The aim is to find the biaxial strain in the (111) plane at which ZnTe (zinc blende) has a phonon-limited electron mobility at 300 K in the strained plane of 1398.19 cm²/(V s), to within 2.00 cm²/(V s). The runs use PBEsol in Quantum ESPRESSO. For the mobility, the bands were fitted to HSE06 in VASP, and the electron–phonon couplings come from a GGA in Quantum ESPRESSO. The choice is limited to -0.5, 0, +0.5 and +1 %. Settings in between can't be run.

At 0 %, the result is 1418.48 cm²/(V s).

That is too high. One run alone does not tell which way to go, so the next is at -0.5 %. It gives 1444.95 cm²/(V s).

A linear estimate from the last two points puts the target near +0.38 %. We run the closest available setting, +0.5 %, and get 1416.43 cm²/(V s).

A straight line through the last two runs reaches the target at about +1.14 %. The nearest available setting is +1 %, which gives 1397.28 cm²/(V s).

Close enough to the target of 1398.19 cm²/(V s). The search ends after four runs.